The aim is the thickness of a film with (010) faces at which VTlO3 (Pbcm) has a minimum direct gap of 2.67 eV, within 0.01 eV. Runs with PBEsol in the unnamed code are used to find it. The available settings are limited to 5.5, 11, 16.4 and 21.9 Å.

The run at 11 Å comes first and gives 2.71 eV. This is too high, and one run does not show which way to go. A second run at 21.9 Å gives 2.67 eV. This is within the tolerance. The search ends after two runs.